Selecting from crystals that contain molybdenum by formation energy

The question here is which of 11 crystals that contain molybdenum has a formation energy of -0.36 eV/atom, within 0.08 eV/atom. The formation energy was calculated with revPBE in SIESTA, for one candidate at a time. The mean atomic mass of every candidate is known in advance and is listed below.

```
candidate   structure  mean atomic mass (u)
Zr2Nb2MoC5       R-3m                 52.43
VCoNi3Mo           C2                 63.65
Ta3WMoC5         Imm2                 88.27
WMoO6           Fm-3m                 46.97
TiMoN2          P-3m1                 42.96
NbVMo2           P2/m                 83.94
AlMoN2          P-3m1                 37.74
TaNbMo2          P2/m                116.44
WMoO6          P4/mmm                 46.97
ScVMo2           P2/m                 71.95
TiNbMo2          P2/m                 83.17
```

Earlier results for crystals that contain molybdenum show that those with a higher mean atomic mass mostly have a higher formation energy. We use this to guide the choice of candidates.

A first calculation for TaNbMo2 gives -0.09 eV/atom.

This is too high, so the next candidate should have a lower mean atomic mass. We chose Ta3WMoC5, with a mean atomic mass of 88.27 u, which gives -0.34 eV/atom.

This crystal therefore meets the requirement, and no further candidates need to be calculated.